# Which biaxial strain in the (001) plane brings NaMnO2 (P-1) to the set volume per atom

This search looks for the biaxial strain in the (001) plane that brings the volume per atom of NaMnO2 (P-1) to 10.2 Å³, within 0.1 Å³, using PBEsol in VASP. The settings open to us are limited to -3, -2, -1 and 0 %.

At 0 % the result is 10.7 Å³. Next run: -1 %, chosen because the value is too high and stretching a crystal usually gives it more volume. It gives 10.5 Å³. Not far enough yet. The next run, further along at -2 %, gives 10.4 Å³. Moving further in the same direction, to -3 %, gives 10.2 Å³. The search ends with this run, as the result lies within the tolerance.